We search 11 films with (100) faces that contain phosphorus for a crystal whose electron affinity is 3.57 eV to within 0.07 eV. Each candidate is calculated separately with PBEsol, using Quantum ESPRESSO 7.5.

From earlier calculations we already know the band gap of every candidate, as the following table shows.

| candidate | crystal structure | film | band gap (eV) |
|---|---|---|---|
| Al2GaP3(100) | Imm2 | 5.8 Å | 0.36 |
| Ga2InAs2P(100) | I-4m2 | 8.1 Å | 0.83 |
| Al3Ga2As3P2(100) | Imm2 | 7.9 Å | 1.00 |
| In5SbP4(100) | I-4m2 | 8.5 Å | 0.72 |
| Al5As3P2(100) | I-4m2 | 5.9 Å | 0.23 |
| Ga5SbAs2P2(100) | I-4m2 | 4.0 Å | 0.75 |
| ZnBeGeSnP4(100) | I-4 | 13.5 Å | 0.16 |
| NaLaCd4P4(100) | P2/m | 14.0 Å | 0.90 |
| GaIn2P3(100) | Imm2 | 8.1 Å | 1.24 |
| Ga3AsP2(100) | I-4m2 | 3.9 Å | 1.68 |
| Ba2Sr2P2O(100) | I4/mmm | 4.8 Å | 0.75 |

We can use a trend from earlier results for films with (100) faces that contain phosphorus: those with a larger band gap mostly show a smaller electron affinity.

1. Starting with GaIn2P3(100), we obtain 4.03 eV.
2. This is too high, so we move to a crystal with a larger band gap: Ga3AsP2(100), with 1.68 eV. It gives 3.62 eV.

With this result inside the tolerance, the search stops here, after two runs.